**Searching films with (010) faces that contain nitrogen for a given minimum direct gap**

Which of 13 films with (010) faces that contain nitrogen has a minimum direct gap of 1.83 eV, within 0.08 eV? The minimum direct gap is calculated with PBEsol in the unnamed plane-wave code, one candidate at a time. For each candidate, the table lists the mean nearest-neighbour distance obtained in earlier calculations.

| candidate | crystal structure | film | mean nearest-neighbour distance (Å) |
|---|---|---|---|
| Al2In2PN3(010) | Cm | 8.8 Å | 1.98 |
| Mg2TaN3(010) | C2/m | 13.9 Å | 2.08 |
| Si2N2O(010) | – | 8 Å, N at the surface | 1.65 |
| ZnCd3Ge4N8(010) | – | 14 Å, Zn at the surface | 1.92 |
| Si6Sb2N4O3(010) | – | 8 Å, Sb at the surface | 1.76 |
| CdSiN2(010) | Pna2_1 | 16.7 Å | 1.85 |
| Si2CN4(010) | P2_1/m | 5.5 Å | 1.49 |
| Sc3GaIn2N6(010) | C2/m | 9.6 Å | 2.11 |
| Sc5Al5In10Sb4N16(010) | – | 8 Å, Sb at the surface | 2.06 |
| ScAlN2(010) | Pna2_1 | 13.7 Å | 1.91 |
| GeSn2N4(010) | P2_1/m | 6.6 Å | 1.89 |
| AlGa3P2N2(010) | Cm | 5.3 Å | 2.00 |
| TiSiN2O(010) | Cc | 8.7 Å | 1.69 |

For films with (010) faces that contain nitrogen, earlier results suggest that a larger mean nearest-neighbour distance usually comes with a smaller minimum direct gap, so the choice follows that trend.

The search begins with Sc5Al5In10Sb4N16(010), and the result is 0.92 eV. The value is too low. Moving to a smaller mean nearest-neighbour distance, we calculate CdSiN2(010), whose mean nearest-neighbour distance is 1.85 Å, and obtain 1.83 eV. This crystal is the one sought, and the search ends.